The aim was to find, among 11 crystals that contain palladium, one whose density is 11.04 g/cm³ to within 0.10 g/cm³. I used MACE-MPA-0 in MACE 0.3.16 and calculated one candidate at a time.

I already had the mean atomic mass for each candidate, as given below.

\begin{tabular}{lrr}
\hline
candidate & structure & mean atomic mass (u) \\
\hline
PdPtSiGe & P2\_1 & 100.6 \\
NiPdSiGe & P2\_1 & 66.5 \\
GaPd2Sb & Pmn2\_1 & 101.1 \\
Ga3Pd7 & C2/m & 95.4 \\
Cs2PdC2 & P-3m1 & 79.3 \\
AuPdSn4Bi4 & P222\_1 & 161.4 \\
AgAuPd2Sb2 & P3m1 & 126.9 \\
Pd5Pt3Si4 & P3m1 & 102.5 \\
CoPdGe2 & Pmn2\_1 & 77.7 \\
SrPd2As2 & I4/mmm & 90.1 \\
Ni3Pd & P-6m2 & 70.6 \\
\hline
\end{tabular}

Among crystals that contain palladium, earlier results show that those with a higher mean atomic mass mostly have a higher density. I used this to guide the choice.

A first run for CoPdGe2 gives 8.72 g/cm³.

The result lies below the target, so the next candidate was GaPd2Sb, with a higher mean atomic mass of 101.1 u. Its result is 9.20 g/cm³.

That is too low, so I turned next to a crystal with a higher mean atomic mass: AgAuPd2Sb2, whose mean atomic mass is 126.9 u. It gives 10.99 g/cm³.

This crystal is the one I was looking for.